Setting the strain normal to the plane of ScAlO3 (Cm) through the biaxial strain in the (100) plane

Calculations with PBE in VASP 6.6.1 are used to find at which biaxial strain in the (100) plane the strain normal to the plane of ScAlO3 (Cm) comes to 0.99 %, within 0.20 %. Calculations can be done at -2, -1, +1 and +2 % only.

We start at +2 %. The result is −2.19 %. So far the value is too low. We know that a crystal that is stretched in a plane usually gets thinner across it. The search therefore moves to −1 % and obtains 1.07 %. That is close enough to 0.99 %. No further runs are needed. An interpolation between runs puts the exact value of 0.99 % at about −0.93 %.